Suppose we need the Fermi velocity of TiMoCN (R3m) to be 5.52 ×10⁵ m/s, within 0.01 ×10⁵ m/s. We find the pressure that achieves this by calculating with PBEsol in VASP 6.6.1 at one setting after another. Runs were not possible at arbitrary settings. We could use 0, 3, 6 and 9 GPa and no others.

At 0 GPa, the starting point, the calculation yields 5.37 ×10⁵ m/s.

We started at the edge of the range of settings. That result was too low, which left only the settings on one side as candidates. Of these, 6 GPa came next, with a result of 5.48 ×10⁵ m/s.

A straight line through the last two runs reaches the target at about 8.2 GPa. The nearest available setting is 9 GPa, which gives 5.52 ×10⁵ m/s.

This result meets the target within the tolerance, so we stopped the search at this point.